We determine the share of Sb replaced by P at which the mean nearest-neighbour distance of Sr5Sb3O12 (P-1) reaches 1.957 Å within 0.010 Å, using SevenNet-0 calculations in SevenNet 0.13.0. Calculations are available only at the following settings: 0, 33.3, 66.7 and 100 %.

The first setting, 0 %, yields 2.142 Å. With the first result, obtained at the end of the range, exceeding the target, the remaining candidates all lie on one side. 66.7 % follows and yields 1.959 Å. The target of 1.957 Å is thus reached within tolerance after two runs.